At which uniaxial strain along z does the pressure of TiO2 (rutile) reach -7.22 GPa, within 0.30 GPa? Calculations with PBE in the unnamed code answer this. Calculations are available only at +0.6, +1.2, +1.8, +2.4 and +3 %.

The first run is made at +1.8 %. The result is -4.40 GPa.

So far the value was too high. The search moved to +3 % because stretching a crystal lowers the pressure in it. This run gave -7.11 GPa.

The result lies within the tolerance. No further runs were needed.